Which of 12 crystals of space group Pmmm has a shear modulus of 81 GPa, within 3 GPa? The shear modulus is calculated with PET-MAD-S 1.6 in UPET, one candidate at a time. Each candidate's mean nearest-neighbour distance is known from earlier calculations and appears in the following table.

| candidate | mean nearest-neighbour distance (Å) |
|---|---|
| YScIn2N4 | 2.31 |
| ZnCu2Hg | 2.59 |
| TiNbSi2 | 2.59 |
| TaNbW2 | 2.79 |
| AgPtW3Mo3 | 2.79 |
| Ta4Si3Ge | 2.55 |
| Ta3Mo5 | 2.75 |
| CdHg2SnTe4 | 3.06 |
| Ag3Pt | 2.84 |
| Ta3NbC4 | 2.22 |
| HfVSi2 | 2.62 |
| Ti2NbRu4Mo | 2.66 |

For crystals of space group Pmmm, earlier results show that the shear modulus is mostly lower when the mean nearest-neighbour distance is larger, so the next candidate is chosen with that in mind.

TaNbW2 comes first. Its shear modulus is 72 GPa.

That is too low, so a crystal with a smaller mean nearest-neighbour distance comes next: Ta3Mo5, with 2.75 Å. It gives 82 GPa.

It is therefore the crystal that was sought, and no further candidates need checking.